This search looks among 9 crystals with the chalcopyrite structure for one whose band gap is 0.17 eV within 0.04 eV, calculating candidates one by one with PBEsol in the unnamed code.

The volume per atom of each candidate is known from earlier calculations and is listed in the following table.

```
candidate  volume per atom (Å³)
ZnGeAs2                   22.36
ZnGeP2                    19.69
CdSiP2                    20.91
ZnSnP2                    22.28
ZnSnAs2                   25.02
ZnSiP2                    18.71
AgInTe2                   33.00
GaCuSe2                   21.47
CdGeAs2                   24.96
```

Previous results for crystals with the chalcopyrite structure suggest that their band gap mostly falls as the volume per atom rises, being smaller where the volume per atom is larger. This relation guided which candidates were tried.

Starting with ZnGeP2, the calculated band gap is 1.07 eV.

The result is above the target, so ZnSnAs2, with a larger volume per atom of 25.02 Å³, is calculated next and gives 0.00 eV.

The straight line through the last two points reaches the target at a volume per atom near 24.17 Å³, and CdGeAs2, whose volume per atom of 24.96 Å³ is closest among those left, yields 0.13 eV.

The search thus ends with this crystal as the one that was sought.